The task is to locate the biaxial strain in the (001) plane for which the mean nearest-neighbour distance of ZnCdTe2 (P-4m2) equals 2.681 Å, with a tolerance of 0.001 Å. All runs use revTPSS in VASP. Runs can be carried out at -3, -2, -1 and 0 %, and at no other settings.

A first calculation is made at 0 % and gives 2.696 Å. It is known that stretching a crystal usually moves its atoms apart. With the current value too high, the search therefore continues at -2 %, where the result is 2.681 Å. This meets the target: at -2 % the value is 2.681 Å, close enough to 2.681 Å, after two runs in total.